### Target volume per atom in crystals of space group P2

Goal: find one of 10 crystals of space group P2 with a volume per atom of 14.6 Å³, within 0.3 Å³. Candidates are calculated one by one with PET-MAD-S 1.6 in UPET.

The mean atomic mass is already known for each candidate:

| candidate | mean atomic mass (u) |
|---|---|
| Sn2Sb | 119.7 |
| AlAgMo2O8 | 37.9 |
| ZrTiNb4Si12 | 47.1 |
| GaCuW2O8 | 52.4 |
| MgCdW2O8 | 52.7 |
| MgCdMo2O8 | 38.1 |
| TaNbGe4 | 94.1 |
| NbAl4Mo | 49.5 |
| Zr2Hf2CN2 | 82.8 |
| TaSi2Ge2PbC2 | 76.7 |

In earlier results for crystals of space group P2, the mean atomic mass and the volume per atom mostly rise together. A higher mean atomic mass points to a larger volume per atom. This guides the search.

The first candidate is NbAl4Mo. Its volume per atom comes out as 15.9 Å³.

Too high. We pick a candidate with a lower mean atomic mass, ZrTiNb4Si12 (47.1 u). The result is 14.7 Å³.

The search is complete. This is the crystal it was looking for.